**Tuning Ga2In3As2P3 (Cm) to a set density through the share of In replaced by Al**

Search for Ga2In3As2P3 (Cm): at what share of In replaced by Al is the density equal to 4.8 g/cm³, within 0.1 g/cm³? Each run is a PET-OMat-S calculation in UPET 0.3.1. Runs are available only at 0, 33.3, 66.7 and 100 %.

Starting at 100 % gives 3.5 g/cm³.

The first run used the setting at the end of the range, and its value was too low. Only settings on one side remain. The next run uses 33.3 % and gives 4.4 g/cm³.

A straight line through the last two runs reaches the target at about 4 %. The nearest setting available is 0 %. It gives 4.8 g/cm³.

This meets the target of 4.8 g/cm³. No further runs.